Here the question is which of 10 crystals that contain cadmium reaches a minimum direct gap of 0.684 eV within 0.040 eV, answered by calculating one candidate at a time with PBEsol in VASP 6.6.1.

From earlier calculations, the formation energy is already known for every candidate. These values are collected below.

```
candidate    structure  formation energy (eV/atom)
AlCd2CuTe4       I-42m                      -0.324
Cd5Hg2S7           R3m                      -0.491
Cd4TeSeS2        P-4m2                      -0.520
Mg3Cd2O5         I-4m2                      -1.999
Mg2CdSnO4         I4mm                      -1.766
Cd2GeSn2O8        C2/m                      -1.462
CdPb2Te2S        P-3m1                      -0.386
HfCd2SnO6         P4/m                      -1.954
Zn4CdTeSe4        Imm2                      -0.574
Zn2Cd2TeSe3         Pm                      -0.533
```

The choice of candidates was guided by earlier results for crystals that contain cadmium, in which those with a higher formation energy mostly show a smaller minimum direct gap.

To begin, HfCd2SnO6 is taken, giving a minimum direct gap of 1.316 eV. Too high. A crystal with a higher formation energy is chosen, Zn4CdTeSe4 (-0.574 eV/atom), and gives 0.658 eV. This crystal is therefore the one sought, and the search ends here.